### Worked example: choosing from crystals of space group Fd-3m by maximum zone-centre phonon frequency without LO shift

Here we search 11 crystals of space group Fd-3m for a maximum zone-centre phonon frequency without LO shift of 214 cm⁻¹, allowing 20 cm⁻¹ either way. Every calculation is a PET-OMAD-S run in UPET 0.3.1, made for one candidate before moving on.

The mean atomic mass of each candidate is already known and is given in the table below.

```json
[
  {"candidate": "LiZn", "mean atomic mass (u)": 36},
  {"candidate": "TaW", "mean atomic mass (u)": 182},
  {"candidate": "LiAl", "mean atomic mass (u)": 17},
  {"candidate": "CsW2N6", "mean atomic mass (u)": 65},
  {"candidate": "TiTe2", "mean atomic mass (u)": 101},
  {"candidate": "Ge3Sb4", "mean atomic mass (u)": 101},
  {"candidate": "Ni3N4", "mean atomic mass (u)": 33},
  {"candidate": "HfTe2", "mean atomic mass (u)": 145},
  {"candidate": "LiGa", "mean atomic mass (u)": 38},
  {"candidate": "Ge3As4", "mean atomic mass (u)": 74},
  {"candidate": "LiIn", "mean atomic mass (u)": 61}
]
```

Previous results for crystals of space group Fd-3m suggest that a higher mean atomic mass generally accompanies a lower maximum zone-centre phonon frequency without LO shift. The choice of candidate is guided by this. For the first candidate, LiZn, we obtain a maximum zone-centre phonon frequency without LO shift of 411 cm⁻¹. To bring the value down, we move to Ge3As4, whose mean atomic mass of 74 u is higher. Its result is 234 cm⁻¹. This is the crystal we were looking for, so the search ends here.